Adjusting biaxial strain in the (001) plane to reach a set strain normal to the plane for SiC3 (P-4m2)

The aim is to find the biaxial strain in the (001) plane at which the strain normal to the plane of SiC3 (P-4m2) comes to -0.47 %, within 0.08 %, using PBEsol calculations in VASP. The accessible settings are limited to -2, -1, +1 and +2 %, and no intermediate values can be run.

A first run at +2 % yields -0.85 %. It is known that a crystal that is stretched in a plane usually gets thinner across it. With the current value too low, the search moves to +1 %, and the run returns -0.42 %. This is within the tolerance of the target, and the search ends.